The task was to set the biaxial strain in the (100) plane so that BaCaZrHfO6 (I-4) had a volume per atom of 14.391 Å³, within 0.020 Å³. Calculations with MACE-MPA-0 in MACE answered it. We could run the calculations at -1, -0.5, 0, +0.5 and +1 % and at no other settings.

At +0.5 %, the first run gave 14.317 Å³. So far the result was too low. It is known that stretching a crystal usually gives it more volume. That pointed to +1 % as the next setting. The run gave 14.403 Å³. That fell within the tolerance. No further run was needed.